### Finding the biaxial strain in the (001) plane that gives CrMoSb4 (P2/m) the density we want

We want the biaxial strain in the (001) plane at which the density of CrMoSb4 (P2/m) reaches 7.625 g/cm³, within 0.008 g/cm³, and we find it with PET-OMat-S calculations in UPET. The runs are limited to -1.5, -1, -0.5 and 0 %, and nothing in between.

We begin with 0 %, which gives 7.518 g/cm³. Right now we are too low. Here the physics helps: stretching a crystal usually lowers its density. That points us to -0.5 %, which gives 7.573 g/cm³.

A straight line through our last two results says about -0.97 %. We pick -1 %, the setting nearest to it, and get 7.625 g/cm³. That is within the tolerance, so we stop here after three runs.